# Searching crystals that contain cadmium for a target band gap

To find a band gap of 2.22 eV within 0.10 eV among 12 crystals that contain cadmium, the candidates are calculated one by one with HSE06@PBE in GPAW. All calculations start from structures relaxed beforehand with PBE. The mean atomic mass of each candidate is already known and is listed below.

| candidate | mean atomic mass (u) |
|---|---|
| Li4Cd2SiGeO8 (C2) | 30.08 |
| ZnCdSeS (Cm) | 72.21 |
| Mg2Cd2TeSe3 (P3m1) | 79.74 |
| Cd5Se4S (I-4m2) | 91.00 |
| HgCdTe2 (P1) | 142.05 |
| MgCdO2 (P4/mmm) | 42.18 |
| CdHF (half-Heusler) | 44.14 |
| Zn3CdTe2Se2 (Cmm2) | 90.21 |
| Zn2Cd2HgSe3S2 (Cm) | 85.72 |
| CdPbTeS (R3m) | 119.82 |
| Cd5Te2Se3 (Imm2) | 105.42 |
| Cs2CdAu4S4 (Ibam) | 117.67 |

Among crystals that contain cadmium, a higher mean atomic mass mostly goes with a smaller value of band gap, according to earlier results. The search makes use of this.

For Li4Cd2SiGeO8, the first candidate, the calculation gives 4.16 eV.

The result lies above the target. The search therefore moves to Zn3CdTe2Se2, whose mean atomic mass is higher at 90.21 u, and obtains 1.44 eV.

From a linear estimate, the target corresponds to a mean atomic mass of about 72.97 u. The search continues with ZnCdSeS, whose mean atomic mass of 72.21 u is nearest, and obtains 1.90 eV.

The result lies below the target. The search therefore moves to CdHF, whose mean atomic mass is lower at 44.14 u, and obtains 3.29 eV.

After four runs, the search is closed without a result. The rule used to guide it, combined with the values found, requires a mean atomic mass between 44.14 u and 72.21 u, and none of the candidates not yet tried lies in that range. Of the crystals computed, ZnCdSeS came closest, with 1.90 eV.